Searching crystals of space group I4mm for a given longitudinal speed of sound

Aim: among 11 crystals of space group I4mm, find one with a longitudinal speed of sound of 4.68 km/s, within 0.10 km/s. Candidates are calculated one by one with PET-OMat-S in UPET. The candidates, with their known mean atomic mass:

| candidate | mean atomic mass (u) |
|---|---|
| CoCuPt | 106 |
| YNbPd | 96 |
| GaFeMo | 74 |
| Nb2V2Si4As3P | 55 |
| CoCu3Ag | 71 |
| Zr2NbCN2 | 53 |
| SmInRh2Bi | 136 |
| HfTi2C2N | 52 |
| Hf2NbCN2 | 82 |
| CoNiPt | 104 |
| Ti2NbCN2 | 38 |

Earlier results for crystals of space group I4mm show that those with a higher mean atomic mass mostly have a lower longitudinal speed of sound. This guides the choice here, though the rule is drawn from crystals of space group I4mm only. The search starts with Ti2NbCN2, whose longitudinal speed of sound comes out at 8.82 km/s. That is too high, so next comes a crystal with a higher mean atomic mass: CoCuPt, at 106 u. It gives 4.63 km/s. That result meets the target of 4.68 km/s, and the search stops after two runs.